Among 10 crystals of space group Cc, we look for a crystal whose band gap equals 0.645 eV within 0.100 eV. Each candidate is calculated in turn with PBE in VASP.

We list the known mean atomic mass of all candidates below.

<table>
<tr><th>candidate</th><th>mean atomic mass (u)</th></tr>
<tr><td>SiGeSnS6</td><td>45.75</td></tr>
<tr><td>SiGeSnSe6</td><td>77.03</td></tr>
<tr><td>MgAgAsS3</td><td>50.55</td></tr>
<tr><td>SiGeSnO6</td><td>35.05</td></tr>
<tr><td>LaPd3I2N2</td><td>92.50</td></tr>
<tr><td>KFeSeS</td><td>51.49</td></tr>
<tr><td>Cu2SnTe3</td><td>104.77</td></tr>
<tr><td>SiSnN2O</td><td>38.16</td></tr>
<tr><td>Cd3TeSeS</td><td>95.98</td></tr>
<tr><td>ScAl2N3</td><td>23.49</td></tr>
</table>

Among crystals of space group Cc, a higher mean atomic mass mostly goes with a smaller band gap in earlier results. We use this trend to choose the next candidate. We start with SiGeSnO6, whose band gap comes out at 2.440 eV. To bring the value down, we select SiGeSnSe6, whose mean atomic mass of 77.03 u is higher, and obtain 1.104 eV. The straight line through the last two results meets the target at a mean atomic mass of about 91.45 u, so LaPd3I2N2, with 92.50 u, comes next. It gives 0.000 eV. Search terminated without result. From the results so far and the search rule, the sought crystal should have a mean atomic mass between 77.03 u and 92.50 u. None of the untried candidates falls in this interval. Closest value obtained: 1.104 eV, for SiGeSnSe6.